## Searching among films with (110) faces that contain antimony for a chosen surface energy

The task is to pick, from 10 films with (110) faces that contain antimony, a crystal with a surface energy of 0.53 J/m² within 0.03 J/m². We calculate the surface energy with PET-OMAD-S in UPET 0.3.1, one candidate at a time.

We begin from the mean nearest-neighbour distance of each candidate, known from earlier calculations and shown in the table below.

| candidate | crystal structure | film | mean nearest-neighbour distance (Å) |
|---|---|---|---|
| ZnSnSb2(110) | I-42d | 4.5 Å | 2.66 |
| NbSb2(110) | C2/m | 6.7 Å | 2.83 |
| AlGaInSb2P(110) | C222_1 | 17.2 Å | 2.56 |
| YPtSb(110) | half-Heusler | 13.9 Å | 2.76 |
| Ba2AgSb(110) | Heusler | 5.8 Å | 3.37 |
| AlSb(110) | zinc blende | 8.7 Å | 2.65 |
| CdAgSb(110) | half-Heusler | 9.3 Å | 2.80 |
| BSb(110) | zinc blende | 5.5 Å | 2.22 |
| Na3Sb(110) | Fm-3m | 8.0 Å | 3.10 |
| InSb(110) | zinc blende | 11.5 Å | 2.81 |

The choice is guided by a trend seen in earlier results for films with (110) faces that contain antimony: a larger mean nearest-neighbour distance mostly comes with a lower surface energy.

We begin with YPtSb(110), which gives 1.28 J/m².

Being above the target, this points to a larger mean nearest-neighbour distance, so we try Ba2AgSb(110) at 3.37 Å. It yields 0.41 J/m².

The value lies below the target, so the next candidate should have a smaller mean nearest-neighbour distance. We choose NbSb2(110) (2.83 Å) and obtain 1.15 J/m².

This is too high, so we turn to a crystal with a larger mean nearest-neighbour distance: Na3Sb(110), with 3.10 Å. It gives 0.42 J/m².

Here the search comes to an end without success. According to the guiding rule and the values computed so far, the wanted crystal should have a mean nearest-neighbour distance from 2.83 Å to 3.10 Å, but no untried candidate lies in that range. The nearest result was that of Na3Sb(110), 0.42 J/m².